Search over pressure for the wanted minimum optical phonon frequency of CeRu4P12 (Im-3)

For CeRu4P12 (Im-3), we are looking for the pressure that gives a minimum optical phonon frequency of 92.1 cm⁻¹ within 0.5 cm⁻¹. Each run is an LDA calculation in the unnamed code. Only 0, 2, 4, 6 and 8 GPa are open to us as settings for the runs.

We started at 0 GPa and got 86.9 cm⁻¹. A value that is too low from the very end of the range narrows things down to one side. Our next run therefore used 2 GPa, and it returned 89.7 cm⁻¹. A straight line through the last two runs reaches the target at about 3.7 GPa. The nearest setting we can use is 4 GPa, which gives 92.3 cm⁻¹. We are now within the tolerance of the target, so no further runs are needed. In total the search took three runs.